## Strain along [11-20] under uniaxial stress required for a given volume per atom of Sc4InN5 (R-3m)

Target: a volume per atom of 11.374 Å³ for Sc4InN5 (R-3m), within 0.010 Å³. Variable: strain along [11-20] under uniaxial stress. Method: PBEsol in VASP. Only the settings -1.5, -0.75, 0, +0.75 and +1.5 % are accessible to the calculations.

A first calculation at 0 % gives 11.470 Å³. The current value is too high. Since stretching a crystal usually gives it more volume, the next run moves to -0.75 %, which gives 11.419 Å³. Fitting a straight line to the last two results puts the target near -1.41 %. The run is made at -1.5 %, the nearest available setting, and gives 11.370 Å³. This meets the target of 11.374 Å³ within the tolerance, and the search is complete after three runs.